Let me now determine at which isotropic strain the shortest interatomic distance of CdS (wurtzite) equals 2.550 Å to within 0.004 Å. I calculate it with LDA, running the unnamed code. For this question I work with the settings 0, +0.6, +1.2, +1.8, +2.4 and +3 % only, because those are the ones at which a run can be done.

The first run, at 0 %, gives 2.491 Å. Since the value is too low and stretching the lattice lengthens the bonds, I shift to +0.6 %. The result there is 2.506 Å.

The linear estimate from the last two runs is about +2.36 %. The nearest setting I can use is +2.4 %, and there I obtain 2.551 Å. That meets the target 2.550 Å within the tolerance, and I stop.